The question was at which strain along [001] under uniaxial stress the uniaxial stress of BaS (rock salt) would reach -0.80 GPa, within 0.20 GPa. Calculations with PBE in VASP were used to answer it. Only the settings -2, -1, +1 and +2 % were open to calculation.

The value obtained in the first run, at +1 %, was 0.81 GPa. The current result was too high. As more stretching needs more tensile stress, the setting was moved to -1 %, where the value came out at -0.91 GPa. This result met the target of -0.80 GPa within the tolerance, which ended the search after two runs. Interpolating between the runs, exactly -0.80 GPa would have been reached at about -0.87 %.